Find which of 12 crystals that contain indium has a formation energy within 0.0500 eV/atom of -1.3331 eV/atom. Each candidate is calculated in turn, using LDA in SIESTA.

From earlier calculations, the mean nearest-neighbour distances of the candidates are as follows.

| candidate | structure | mean nearest-neighbour distance (Å) |
|---|---|---|
| In4TeSe2S | R3m | 2.6604 |
| Al2InB3N6 | P3m1 | 1.6648 |
| LiInSe2 | P-4m2 | 2.4982 |
| In3AsPN | P3m1 | 2.3686 |
| Ti3In | P4/mmm | 2.7743 |
| Al3InCd2O8 | R-3m | 1.9691 |
| InIrP | half-Heusler | 2.6081 |
| Mg2In2HgBi | Pm | 2.9739 |
| InSbTe3 | R3m | 2.9796 |
| LiInAuSn | F-43m | 2.9281 |
| ScInN2 | R-3m | 2.2474 |
| Ga3InAsP3 | P3m1 | 2.3891 |

Earlier results suggest that, for crystals that contain indium, a larger mean nearest-neighbour distance usually comes with a higher formation energy, so we choose accordingly.

We begin with InIrP, which gives 0.0646 eV/atom.

The result is too high, so a crystal with a smaller mean nearest-neighbour distance comes next: Al3InCd2O8, with a mean nearest-neighbour distance of 1.9691 Å. It gives -2.6639 eV/atom.

A straight line through the last two results puts the target at a mean nearest-neighbour distance of about 2.2808 Å. Of those left, ScInN2 is nearest (2.2474 Å) and gives -1.3562 eV/atom.

That matches the target within the tolerance, and the search is complete after three runs.